Using GPAW 26.7.0 and PBEsol, we look for the share of In replaced by Pd at which the calculated maximum atomic spin moment of InCoCuAg (P3m1) equals 1.64 μB, allowing a deviation of 0.02 μB. Only 0, 33.3, 66.7 and 100 % are available as settings for the runs, and any answer must be chosen from among them.

The first calculation, at 100 %, yields 1.83 μB. Since the first run already sat at an end of the range and came out too high, the search can only move the other way. 66.7 % gives 1.65 μB. This lies within the tolerance of the target, so the search ends here.